On the density of crystals that contain aluminium and the choice of a crystal with a set value

The question is which of 14 crystals that contain aluminium has a density of 4.8 g/cm³, within 0.1 g/cm³. The density is calculated with PBE in CP2K 2026.2, one candidate at a time.

For all candidates, the mean atomic mass is known beforehand, as shown below.

```
candidate,mean atomic mass (u)
AlAuSe2 (P3m1),95.5
AlNiCuW (P4mm),83.3
ScAlGaInSe6 (R3),73.0
AlGaSe3 (Cm),66.7
Al5Ag (P2/m),40.5
TiAl3CuPt (Amm2),64.6
LiAl (Fd-3m),17.0
ScAlO3 (R32),24.0
Al2Ga3Sb2As3 (Imm2),73.1
AlGaO3 (R-3c),28.9
Al3Ga2CuO8 (Cm),29.4
NbAl2 (fluorite),49.0
ScAlGa2O6 (P4/mmm),30.7
Al4Co3 (Cm),40.7
```

The choice was guided by earlier results for crystals that contain aluminium, in which a higher mean atomic mass usually accompanied a higher density.

Starting with ScAlGaInSe6, the calculation gives a density of 5.1 g/cm³.

The value being too high, the search turns to AlGaSe3, which has a lower mean atomic mass (66.7 u). Its calculated value is 4.8 g/cm³.

This crystal is therefore the one that was sought, and the search ended there.